PET-OMat-S calculations in UPET 0.3.1, done one candidate at a time, are used to find which of 12 crystals that contain vanadium has a mean nearest-neighbour distance within 0.02 Å of 1.82 Å.

The following table lists the candidates together with their known mean atomic mass.

| candidate | structure | mean atomic mass (u) |
|---|---|---|
| Y2VCrO6 | P4/mmm | 38 |
| NbV2Ga | Ama2 | 66 |
| HfVN2 | P-3m1 | 64 |
| Hf2TiVO8 | Pm | 49 |
| V2Se5 | I4/mmm | 71 |
| VCoPt2Si4 | Pm | 77 |
| VGa3O7 | R3m | 34 |
| Ti5VC6 | C2/m | 30 |
| TaVO4 | Cmc2_1 | 49 |
| V2Co9W | R3m | 68 |
| V2Se5 | Cmmm | 71 |
| Ta4V6SiSn | P-3m1 | 98 |

For crystals that contain vanadium, earlier results suggest that the mean nearest-neighbour distance is mostly larger where the mean atomic mass is higher. We use this as a guide.

1. Starting with NbV2Ga, we obtain 2.51 Å.
2. The result is too high. Going to a lower mean atomic mass leads us to VGa3O7 (mean atomic mass 34 u), with a result of 1.83 Å.

This crystal therefore meets the target of 1.82 Å, and the search is complete.